The question is at which share of Se replaced by Te the density of Ge4Se3S (Pm) reaches 5.045 g/cm³, within 0.020 g/cm³. Calculations with rVV10 in the unnamed plane-wave code answer it. The only settings that can be computed are 0, 33.3, 66.7 and 100 %.

The first setting tried is 33.3 %. The calculation gives 4.917 g/cm³. The first value lies below the target. One run cannot tell which way to move. A second run at 0 % gives 4.785 g/cm³. A straight line through the last two runs reaches the target at about 66 %. The nearest available setting is 66.7 %. It gives 5.056 g/cm³. This value is close enough to 5.045 g/cm³. The search ends after three runs.